Take 14 point defects in crystals that contain mercury. We look for a change in volume per atom of 0.894 %, with a tolerance of 0.100 %. We calculate one crystal after another with PET-OMat-S in UPET. The table below lists the distance to the site's neighbours for each candidate. These values come from earlier calculations.

| candidate | crystal structure | defect | mean distance to neighbours (Å) |
|---|---|---|---|
| Zn3HgSeS3 | P3m1 | Au-doped, cell of 32 atoms | 2.5552 |
| Zn3CdHg2Se6 | Cm | 11.1% Al | 2.4745 |
| HgTe | zinc blende | 12.5% Sb | 2.7697 |
| Cu2HgSiTe4 | I-42m | Ag-doped, cell of 40 atoms | 2.8004 |
| ZnHg2Te3 | Imm2 | 6.67% Bi | 2.7860 |
| Cd5HgSe5S | R3 | Mg-doped, cell of 24 atoms | 2.5899 |
| ZnCd2HgS4 | P3m1 | Ag-doped, cell of 32 atoms | 2.5150 |
| MgCdHgTe3 | P3m1 | Al-doped, cell of 36 atoms | 2.6854 |
| CuAgHgSiSe4 | I-4 | In-doped, cell of 32 atoms | 2.7755 |
| ZnHgSn2Sb4 | I-4 | 20% Tl | 2.9392 |
| Zn3HgTe2S2 | P3m1 | Sb-doped, cell of 48 atoms | 2.6170 |
| CdHg5SeS5 | P3m1 | Br-doped, cell of 36 atoms | 3.0404 |
| MgHgTeSe | R3m | 14.3% In | 2.7761 |
| Mg2Hg | Pnma | Pb-doped, cell of 24 atoms | 3.1306 |

Earlier results give us a hint for point defects in crystals that contain mercury. Those with a larger distance to the site's neighbours mostly have a larger change in volume per atom as well. We let this guide the choice.

1. First up is Br-doped CdHg5SeS5, which gives 1.855 %.
2. The value is above the target. Next comes a crystal with a smaller distance to the site's neighbours: Ag-doped Cu2HgSiTe4, at 2.8004 Å. Its result is -0.741 %.
3. Fit a line through the two latest results. It suggests a distance to the site's neighbours of roughly 2.9516 Å. Among the rest, ZnHgSn2Sb4 with 20% Tl is closest with 2.9392 Å. That gives 0.938 %.

That is close enough to the target. This crystal is the one, and it took three runs to find.